## Searching among crystals of three elements for a given mean nearest-neighbour distance

The aim is to identify, among 13 crystals of three elements, one with a mean nearest-neighbour distance of 2.842 Å within 0.050 Å, and to this end the candidates are calculated one at a time with MACE-MPA-0 in MACE. The search can draw on the mean atomic mass, known for every candidate and set out in the table below.

| candidate | structure | mean atomic mass (u) |
|---|---|---|
| NiIr3Si8 | Pmmm | 71.67 |
| Co3NiSi8 | Cmmm | 38.35 |
| MgCdTe2 | R3m | 97.98 |
| Co3NiRu4 | P4/mmm | 79.97 |
| TaNb3Sb4 | Pmm2 | 118.34 |
| Al6Co5Pd | C2/m | 46.91 |
| CdZnS2 | R3m | 60.48 |
| BaReO3 | cubic perovskite | 74.31 |
| Si3CO8 | C2 | 18.69 |
| Ca2Ti2O5 | P4/mmm | 28.43 |
| LiScO2 | P4_12_12 | 20.97 |
| PbCO3 | R3m | 53.44 |
| AlCo4W | F-43m | 74.43 |

Earlier results for crystals of three elements show that those with a higher mean atomic mass mostly have a larger mean nearest-neighbour distance, and this trend guides the choice of candidates. Starting with NiIr3Si8, the calculation gives a mean nearest-neighbour distance of 2.414 Å. With the value too low, the next choice is MgCdTe2, which has a higher mean atomic mass of 97.98 u and gives 2.833 Å. This is accordingly the crystal that the search set out to find.